Which of the crystals that contain potassium meets a target volume per atom

This search uses rev-vdW-DF2 in VASP to calculate the volume per atom of 12 crystals that contain potassium, one at a time, until one comes to 36.543 Å³ within 0.900 Å³. For every candidate, the mean atomic mass is known in advance, as the table shows.

```
candidate  structure  mean atomic mass (u)
KScO2           R-3m                 29.01
K2CdI2F2      P4/mmm                 68.91
KGaBr2Cl2       C2/m                 56.59
KNaAl2Te4       I422                 78.31
KGaO2         P4/mmm                 35.20
K4BiAsO5        Amm2                 47.30
K2CdCl2F2     P4/mmm                 42.79
KI              Cmcm                 83.00
KBiO2           R-3m                 70.02
K4NCl          P-6m2                 34.31
K4BiSbO5        Amm2                 51.56
KLiSe         P4/nmm                 41.67
```

The choice is guided by a trend seen earlier for crystals that contain potassium: those with a higher mean atomic mass tend to have a larger volume per atom.

1. First up is K4BiAsO5, which gives 21.439 Å³.
2. That is too low, so a crystal with a higher mean atomic mass is next: KI, whose mean atomic mass is 83.00 u. It gives 40.715 Å³.
3. The last two results, taken on a straight line, suggest a mean atomic mass of roughly 75.27 u. Nearest to that among the rest is KNaAl2Te4 (78.31 u), giving 30.301 Å³.

Result: no crystal found. The expected mean atomic mass is somewhere between 78.31 u and 83.00 u, going by the data so far and the rule used to pick candidates. No untried candidate lies in that interval. For reference, the closest value came from KI: 40.715 Å³.